**Search over biaxial strain in the (0001) plane for a set mean nearest-neighbour distance of Ti2AlC (P6_3/mmc)**

Ti2AlC (P6_3/mmc): which biaxial strain in the (0001) plane gives a mean nearest-neighbour distance of 2.2816 Å, to within 0.0020 Å? Calculations with PBEsol in VASP should answer this. Only -2, -1, 0, +1 and +2 % can be run, and nothing else is available.

First run at +2 %: 2.3037 Å. +1 % next, because the value is too high and stretching a crystal usually moves its atoms apart. Result: 2.2944 Å. Drawing a straight line through the last two points puts the target near -0.4 %. The closest setting on offer is 0 %. Result: 2.2853 Å. Moving on in the same direction to -1 %, since the last step fell short, gives 2.2765 Å. The target of 2.2816 Å lies between the results of the neighbouring settings -1 % and 0 %. Both fall outside tolerance, so the search stops here. 0 % is the nearer, at 2.2853 Å. A straight line between them meets the target at roughly -0.4 %.

All runs described above are listed below in the order in which they were made.

```
strain (%)	mean nearest-neighbour distance (Å)
2	2.3037
1	2.2944
0	2.2853
-1	2.2765
```